## Which of the crystals of space group Imm2 has the wanted volume per atom: work so far

This search covers 10 crystals of space group Imm2. The aim is a volume per atom of 18.463 Å³, with a tolerance of 0.800 Å³, and the volume per atom is computed with r2SCAN in VASP for one candidate at a time. The candidates and their known mean atomic mass are listed in the table.

\begin{tabular}{lr}
\hline
candidate & mean atomic mass (u) \\
\hline
Ga2InSbP2 & 73 \\
LaScAl2O6 & 33 \\
Si5Ge2C3 & 32 \\
Al3BiAs2 & 73 \\
SrSn6N8 & 61 \\
NaNO2 & 17 \\
Al2B3Sb5 & 70 \\
Hg3TeSeS & 140 \\
HfTaSiO6 & 54 \\
Hg3Te2Se & 156 \\
\hline
\end{tabular}

Among crystals of space group Imm2, a higher mean atomic mass has mostly gone together with a larger volume per atom in earlier results. That trend helps decide which candidate to try next. Our first calculation was for NaNO2. Its volume per atom is 12.787 Å³. The target lies higher, so we went to a crystal with a higher mean atomic mass: HfTaSiO6, at 54 u, which gives 9.663 Å³. Against the rule of thumb, HfTaSiO6 takes us further from the target. Clearly the mean atomic mass is not the only factor. Since the value is too low, we picked Al3BiAs2, which has a higher mean atomic mass of 73 u. The result is 25.583 Å³. A linear estimate from the two most recent results gives a mean atomic mass of about 65 u. The nearest remaining crystal is SrSn6N8, with 61 u, and it gives 18.630 Å³. That matches the target of 18.463 Å³ within the tolerance, and the search ends after four runs.